For AlN (rock salt), which biaxial strain in the (111) plane gives a strain normal to the plane of 0.244 % within 0.020 %? Calculations with PBE+D2 in Quantum ESPRESSO 7.5 decide. Only the settings -1.6, -0.8, +0.8 and +1.6 % are available for calculation.

The first run is at -0.8 % and gives 0.116 %.

It is known that a crystal that is stretched in a plane usually gets thinner across it. With the value too low, the search moves to -1.6 %, which gives 0.235 %.

The target is 0.244 %, and this result is within the tolerance. Total: two runs.